## Which biaxial strain in the (100) plane gives Cd3Ni4Si3 (Pm) the mean nearest-neighbour distance I want

This page records a search for the biaxial strain in the (100) plane that brings the mean nearest-neighbour distance of Cd3Ni4Si3 (Pm) to 2.424 Å (tolerance 0.001 Å), using SevenNet-l3i5 in SevenNet. The only settings available for runs are 0, +0.8, +1.6 and +2.4 %.

Starting at 0 %, I get 2.414 Å. The result so far is too low. Since stretching a crystal usually moves its atoms apart, I moved to +0.8 %, which gives 2.418 Å. That step went the right way but not far enough, so I went further, to +2.4 %. It gives 2.427 Å. A straight line through the last two runs reaches the target at about +1.87 %. The nearest setting available is +1.6 %, which gives 2.424 Å. This meets the target of 2.424 Å within the tolerance, and I stopped after four runs.

The table below lists every run from this page in the order they were done.

```
strain (%)  mean nearest-neighbour distance (Å)
0                                         2.414
0.8                                       2.418
2.4                                       2.427
1.6                                       2.424
```